At which strain along [001] under uniaxial stress does the minimum direct gap of BAs (zinc blende) reach 3.307 eV, within 0.010 eV? We answer this with GFN1-xTB calculations in tblite. Settings available for runs: 0, +0.8, +1.6 and +2.4 %. Intermediate values are not covered.

The search begins at 0 %, with a result of 3.498 eV. +0.8 % is tried next and gives 3.432 eV. It was the only direction left, because the first run used an extreme setting and its value was too high. The last two runs, joined by a straight line, point to about +2.32 %. The closest setting we can use is +2.4 %, giving 3.306 eV. This meets the target of 3.307 eV within tolerance, and the search ends after three runs in total.